This section searches 16 crystals that contain indium for one with a band gap of 2.4 eV, within 0.1 eV, calculating one candidate at a time with mBJ in VASP 6.6.1. Geometries come from an earlier relaxation with PBEsol. Known values of mean atomic mass for all candidates:

```
candidate,structure,mean atomic mass (u)
YIn2BiO6,P-3m1,62.35
AlGaIn2P4,R3m,56.28
In3SbP2,C222_1,88.03
AlInCu2O4,P2/m,41.61
Ga2InP3,R3,57.86
ScAlInN3,P3m1,38.13
Rb2GaInSe4,I-42m,83.92
LiInS2,P3m1,46.47
In2BN3,Cmc2_1,47.08
InAlN2,Pmc2_1,42.45
In4SbAs2P,Pmm2,95.23
Al3InSb4,Amm2,85.35
ScInO3,R3m,41.55
Al2GaInSb2As2,Pm,78.98
TaIn2SbO8,Cm,55.03
AlInO3,R-3c,37.96
```

Among crystals that contain indium, a higher mean atomic mass has mostly gone with a smaller band gap in earlier results, and the search uses this as a guide.

First comes Al3InSb4, whose band gap comes out as 1.4 eV.

With the value below the target, Ga2InP3 is tried next for its lower mean atomic mass of 57.86 u. The result is 1.9 eV.

This is too low, so a crystal with a lower mean atomic mass comes next: LiInS2, whose mean atomic mass is 46.47 u. It gives 1.9 eV.

Too low. Moving to a lower mean atomic mass, the next choice is AlInO3 (37.96 u), which yields 3.9 eV.

The last two results, joined by a straight line, point to a mean atomic mass of about 44.34 u. Taking InAlN2 (42.45 u), the closest remaining, gives 2.4 eV.

This is the crystal that was looked for, and the search ends here.